Search over shear strain between [1-100] and [0001] for a target band gap in PtS2 (CdI2 type)

We search for the shear strain between [1-100] and [0001] at which the band gap of PtS2 (CdI2 type) reaches 1.087 eV within 0.005 eV, computing each run with rMGGAC in VASP. We first relax all structures with HSE06+D3 and then run the calculations on them. We restrict the calculations to the settings 0, +1.12, +2.25 and +3.38 %, since the setup admits no others.

We start at 0 % and obtain 1.146 eV. The first run uses the outermost setting and returns a value that is too high, so every remaining candidate lies on one side of it. The next run uses +2.25 % and gives 1.085 eV.

That meets the tolerance, so no further run is needed. The runs bracket 1.087 eV, and interpolation places it at approximately +2.18 %.